For Si7SnC8 (Pm), the goal is a band gap of 1.43 eV, with a tolerance of 0.02 eV. The setting to vary is the shear strain between [010] and [100], and each run is an LDA calculation in CP2K. Before these calculations, the crystal structures were relaxed with PBEsol. The available runs cover 0, +1.5, +3 and +4.5 % and nothing in between.

A first run at 0 % returns 1.61 eV. An extreme setting was tried first, and the result was too high. The settings on the far side of it do not exist, so the search turns to +1.5 %. This run gives 1.55 eV. Treating the change between the last two runs as linear, we expect the target near +4.5 %. The run at +4.5 %, the nearest available, gives 1.31 eV. A linear estimate from the last two results points to about +3.0 %. We run the nearest available setting, +3 %, and get 1.44 eV. With the target reached within the tolerance, no further runs are needed. In total the search took four runs.